The task: find, among 11 crystals of space group P422, a crystal whose maximum zone-centre phonon frequency without LO shift comes within 9.00 cm⁻¹ of 388.19 cm⁻¹. UPET 0.3.1 computes one candidate after the other with PET-OMat-S. Earlier work has calculated the bulk modulus for all candidates. The table lists them.

| candidate | bulk modulus (GPa) |
|---|---|
| ZrWS8 | 62.8 |
| TaNbS8 | 63.1 |
| TaWS8 | 63.7 |
| ZrHfGe2O8 | 219.9 |
| TaNbTe8 | 27.4 |
| WSnTe8 | 16.4 |
| TaSnS8 | 42.0 |
| TaVS8 | 65.8 |
| TiWTe8 | 32.1 |
| TaNbSe8 | 50.7 |
| In8Co2AgAu | 64.7 |

In earlier results for crystals of space group P422, candidates whose bulk modulus is higher mostly have a maximum zone-centre phonon frequency without LO shift that is higher. This guides which one the search tries.

TiWTe8 goes first, with a maximum zone-centre phonon frequency without LO shift of 239.53 cm⁻¹.

Since the value lies below the target, we choose In8Co2AgAu for its higher bulk modulus, 64.7 GPa. Its result is 177.53 cm⁻¹.

Here the rule of thumb fails: In8Co2AgAu lands further from the target, and the bulk modulus proves only a rough guide. The search continues. Since the value lies below the target, we choose TaVS8 for its higher bulk modulus, 65.8 GPa. Its result is 389.31 cm⁻¹.

This crystal fits the target, and the search finishes after three runs.